**Finding the strain along [010] under uniaxial stress that gives Zr2HfVN4 (Pmm2) a chosen transverse strain**

We want to find the strain along [010] under uniaxial stress at which Zr2HfVN4 (Pmm2) has a transverse strain of 0.20 %, give or take 0.04 %. The runs use PBE in VASP 6.6.1. For this question the available settings are -2.4, -1.2, +1.2 and +2.4 %. Intermediate values cannot be run.

At +1.2 %, the first calculation gives -0.19 %. The result so far is too low, and a crystal that is stretched in one direction usually shrinks across it. On that basis the search continues with -2.4 %, which returns 0.45 %. From the last two runs, a linear estimate gives about -1.0 %. At -1.2 %, the nearest available setting, the result is 0.20 %. With this result inside the tolerance, the search is complete. It took three runs in total.

All runs from this section are summarised below, listed in the order in which they were done.

| strain (%) | transverse strain (%) |
|---|---|
| 1.2 | -0.19 |
| -2.4 | 0.45 |
| -1.2 | 0.20 |